# Crystals that contain hafnium: identification of a crystal with a target band gap

The task is to find which of 11 crystals that contain hafnium has a band gap of 1.769 eV, within 0.200 eV. The band gap is calculated for one candidate at a time with PBE in Quantum ESPRESSO. Structures were taken from a prior relaxation with r2SCAN.

The following table lists the candidates with their mean atomic masses, which are known beforehand.

| candidate | mean atomic mass (u) |
|---|---|
| HfRuN2 (P-3m1) | 76.89 |
| ZrHfN2 (P-3m1) | 74.43 |
| HfTiSn2O6 (Fm-3m) | 55.98 |
| HfO2 (fluorite) | 70.16 |
| Zr2HfTiO8 (I-42m) | 44.73 |
| Hf3Si3N8 (C2) | 52.27 |
| Zr3HfO8 (Amm2) | 48.35 |
| Sr3ZrHfTiO9 (Amm2) | 48.30 |
| Hf3N4 (I-43d) | 84.50 |
| HfTi2Nb2C2N3 (Imm2) | 52.61 |
| Hf3CN2 (P2/m) | 95.92 |

Earlier results show that band gaps of crystals that contain hafnium mostly fall as their mean atomic masses rise. The choice of candidates follows this.

The first candidate is Sr3ZrHfTiO9. Its band gap comes out as 2.650 eV. Since the value is above the target, HfTiSn2O6 is chosen next for its higher mean atomic mass of 55.98 u. It yields 1.815 eV. With this result the target of 1.769 eV is met. This is the crystal sought.